The target is a minimum direct gap of 5.11 eV ± 0.01 eV for BN (single layer). The biaxial strain in its plane is varied and each setting is evaluated with MS2 in VASP. Calculations are available only at the following settings: 0, +0.75, +1.5 and +2.25 %.

The first run, at 0 %, gives 5.22 eV.

With the first result, obtained at the end of the range, exceeding the target, the remaining candidates all lie on one side. +1.5 % follows and yields 5.11 eV.

As this is within tolerance of the target value, no further runs are needed.